Among 10 films that contain tantalum, a crystal with a work function of 4.60 eV within 0.04 eV is sought. The work function is calculated for one candidate at a time, with PBE in Quantum ESPRESSO 7.5.

Earlier calculations give the mean nearest-neighbour distance of every candidate, as listed in the following table.

```
candidate,crystal structure,film,mean nearest-neighbour distance (Å)
TaWN2(11-20),P-6m2,4.4 Å,2.11
TaNbTe8(100),P422,13.3 Å,2.90
Ta2NbC3(010),Immm,4.5 Å,2.15
TaN(10-10),P-62m,10.6 Å,2.03
HfTaSi(110),Fmmm,6.7 Å,2.66
TaW2Mo2(110),I4/mmm,4.5 Å,2.58
TaNb2CN2(001),Immm,4.7 Å,2.14
TaWMo(010),–,"14 Å, Mo at the surface",2.72
TaNbRu2(110),P4/mmm,4.3 Å,2.61
TaMoCN(11-20),P3m1,5.9 Å,2.07
```

Among films that contain tantalum, a larger mean nearest-neighbour distance has mostly gone with a larger work function in earlier results. The choice of candidate is guided by this.

The first candidate is TaNbRu2(110), with a calculated work function of 4.34 eV. As the last value lies below the target, TaWMo(010), with a larger mean nearest-neighbour distance of 2.72 Å, follows. It yields 4.58 eV. The search is concluded after two runs. The candidate TaWMo(010) gives 4.58 eV, which meets the target of 4.60 eV.